# Minimum direct gap of Pb6Se5S (C2/m) and the pressure required for a given value

This entry determines, by calculations with GLLB-SC in GPAW, the pressure that brings the minimum direct gap of Pb6Se5S (C2/m) to 1.01 eV within 0.02 eV. The geometries were taken from an earlier relaxation with PBE. Only the settings 0, 1, 2 and 4 GPa may be used for the runs.

At 0 GPa, the starting point, the result is 1.12 eV. At the extreme setting used first, the value was too high. This leaves only the settings on one side to be tried. The run at 1 GPa gives 1.02 eV. That result lies within the tolerance, and the search is complete.